We want to find the thickness of a film with (110) faces that brings the band gap of AlN (rock salt) to 1.07 eV, give or take 0.05 eV, using PBEsol in GPAW 26.7.0. Runs can be done at 4.3, 10, 15.7 and 21.5 Å, but not at any setting in between or beyond.

A first calculation at 4.3 Å yields 0.00 eV. The value from the first run, taken at one end of the settings, is too low. Settings on one side are all that is left to try. Next comes 10 Å, giving 1.10 eV. That falls close enough to 1.07 eV, and the search is done.